## Adjusting shear strain between [11-20] and [0001] to reach a target mean nearest-neighbour distance in CaPd5 (P6/mmm)

Using PBEsol in VASP 6.6.1, runs on CaPd5 (P6/mmm) are made at several values of shear strain between [11-20] and [0001] until the mean nearest-neighbour distance comes to 2.7082 Å, within 0.0004 Å. No settings other than 0, +0.75, +1.5 and +2.25 % could be computed in this series.

The series began at +1.5 %, with a result of 2.7029 Å. As the value is too low and the direction is not yet known, a second point was calculated at +0.75 %. The result was 2.7056 Å.

A straight line through the last two runs reaches the target at about +0.03 %. The nearest available setting, 0 %, gave 2.7083 Å. The target is thus met within the tolerance, and the search concludes.